Which of these 11 films with (010) faces has a minimum direct gap of 0.54 eV, to within 0.09 eV? We work through them one at a time with PBEsol in Quantum ESPRESSO 7.5.

The table below lists the mean nearest-neighbour distance of each candidate, taken from earlier calculations.

| candidate | crystal structure | film | mean nearest-neighbour distance (Å) |
|---|---|---|---|
| Al3In2As4P(010) | Imm2 | 4.1 Å | 2.4229 |
| Li2TaNbO6(010) | Amm2 | 9.8 Å | 1.8829 |
| Cd3HgTe4(010) | Cm | 11.5 Å | 2.7779 |
| Na2ZnGeO4(010) | C222_1 | 7.7 Å | 1.8883 |
| Ag2GeS3(010) | Cmc2_1 | 6.9 Å | 2.2709 |
| AlIn2SbP2(010) | Imm2 | 4.2 Å | 2.4648 |
| GaIn2SbAs2(010) | Imm2 | 12.9 Å | 2.5517 |
| ZnCd2SeS2(010) | Imm2 | 18.2 Å | 2.3996 |
| ZnSiS3(010) | Cc | 22.2 Å | 2.1275 |
| KY2AgO4(010) | C2/m | 8.6 Å | 2.1750 |
| Y2HfSiO7(010) | Cm | 9.2 Å | 1.8494 |

For films with (010) faces, earlier results show a minimum direct gap that is mostly smaller where the mean nearest-neighbour distance is larger. We let this guide which candidate to try.

The first candidate is AlIn2SbP2(010). Its minimum direct gap comes out as 0.91 eV. The result is above the target. We move to a larger mean nearest-neighbour distance and pick GaIn2SbAs2(010) (2.5517 Å), which gives 0.52 eV. That is close enough to 0.54 eV, and this crystal is the one we were after.